Which of 14 crystals of four elements reaches a Young's modulus of 154.01 GPa, within 5.00 GPa? To answer this, the Young's modulus is computed with MACE-MPA-0 in MACE 0.3.16 for one candidate at a time.

For each candidate, the volume per atom is known from previous calculations. The values are as follows.

```
candidate           volume per atom (Å³)
MgZn2CdSe4 (Cm)                   26.182
Ca8Bi3SbO2 (Amm2)                 27.139
Al3Ga3In2N8 (Pm)                  12.273
Nb4ZnPbC2 (P-6m2)                 15.764
SrCaCd4Sb4 (C2/m)                 30.569
Mg2GeSnN4 (Pc)                    13.304
Sc2AsPO8 (I-4m2)                  11.520
La8Se3S5O4 (P1)                   23.486
InFeBi2O6 (R3)                    14.051
TiPbTeO2 (P4/mmm)                 18.956
CoPt2RuSi8 (P4mm)                 15.220
ZnCdHgTe3 (P3m1)                  34.523
NaLiCo2O4 (P2/m)                   9.222
Y4Pt4GeSn3 (P-43m)                24.471
```

For crystals of four elements, a larger volume per atom has mostly been found together with a lower Young's modulus in earlier results. The search uses this to decide which candidate to calculate next. Beginning with CoPt2RuSi8, the workflow obtains a Young's modulus of 44.32 GPa. Since the result lies below the target, a crystal with a smaller volume per atom is taken next: NaLiCo2O4, at 9.222 Å³, which gives 157.94 GPa. With this value the crystal meets the requirement, and no further candidates need to be calculated.